This memo records a search for the pressure at which TiGeO4 (F-43m) has a volume per atom of 22.0 Å³, within 0.1 Å³, using PBEsol in GPAW. The accessible settings are limited to 0, 1.5, 3, 4.5 and 6 GPa.

At 0 GPa, the first result is 23.0 Å³. Status: too high. Because pressure lowers the volume per atom, the search moves to 1.5 GPa, which yields 22.6 Å³. The result moved toward the target but did not reach it, so the search continues to 3 GPa, which gives 22.4 Å³. Drawing a straight line through the last two points puts the target near 6.0 GPa. The run at 6 GPa, the closest available setting, gives 21.8 Å³. From a straight line through the two latest results, the target falls at roughly 5.0 GPa. The closest available setting is 4.5 GPa. It yields 22.1 Å³. The target of 22.0 Å³ is met within tolerance, and the search stops here.